# Finding the shear strain between [1-100] and [11-20] at which AlGaSbAs (R3m) reaches a target minimum direct gap

Here is how I found the shear strain between [1-100] and [11-20] at which AlGaSbAs (R3m) has a minimum direct gap of 0.955 eV, to within 0.010 eV. All runs were done with HSE06@PBE in GPAW. I should add that the structures used here had already been relaxed with PBEsol. The settings open to us are 0, +1.5, +3 and +4.5 %, and no other values can be run.

At +3 %, the first calculation came out at 0.910 eV.

Since the result was too low and one point alone gives no direction, I added a run at +1.5 %, which came out at 0.985 eV. The search ended without a match. The target of 0.955 eV lies between the results for the neighbouring settings +1.5 % and +3 %, but neither comes within the tolerance. +1.5 % is the closer one, giving 0.985 eV. Interpolating linearly between the two, the target would be reached at about +2.1 %.